Question: which of 9 crystals that contain nitrogen has a band gap of 2.01 eV, within 0.07 eV? The band gap is calculated with PBE0 in VASP 6.6.1, one candidate at a time. The calculations use structures relaxed beforehand with r2SCAN.

Candidates and their known mean atomic mass:

| candidate | structure | mean atomic mass (u) |
|---|---|---|
| Sc3Al2InN6 | P-1 | 32 |
| Al2InP2N | Pm | 41 |
| LaSc6InN8 | C2/m | 40 |
| Al2Ga4P3N3 | C222 | 39 |
| AlBAsN | R3m | 32 |
| SnH5CI3N2 | Amm2 | 45 |
| YSc2Al2N5 | C2/m | 30 |
| ScAlN2 | Pca2_1 | 25 |
| Al6As3P2N | P31m | 39 |

For crystals that contain nitrogen, earlier results indicate that the band gap is mostly smaller where the mean atomic mass is higher. The search uses this to decide which candidate to try.

1. YSc2Al2N5 is calculated first. It gives 2.61 eV.
2. The result is above the target. Sc3Al2InN6 has a higher mean atomic mass (32 u) and is tried next. It gives 3.32 eV.
3. Sc3Al2InN6 goes against the rule of thumb. Its result is further from the target. The mean atomic mass alone does not decide. The search continues. To bring the value down, we take SnH5CI3N2, a crystal with a higher mean atomic mass of 45 u. The result is 2.04 eV.

This is the crystal searched for. The search ends.